For NaN3 (R-3m), we searched for the biaxial strain in the (0001) plane that brings the volume per atom to 14.35 Å³, allowing a deviation of 0.04 Å³, using r2SCAN as implemented in VASP 6.6.1. Runs are available at -1.6, -0.8, 0, +0.8 and +1.6 % and at no other settings.

A first run at 0 % returns 14.19 Å³. The value so far is too low. Since stretching a crystal usually gives it more volume, the next run moved to +1.6 %, which gave 14.54 Å³.

From a straight line through the last pair of results, the target should be reached near +0.73 %. The nearest setting available to us is +0.8 %, and it yields 14.36 Å³. This meets the target of 14.35 Å³ within the tolerance, which concludes the search.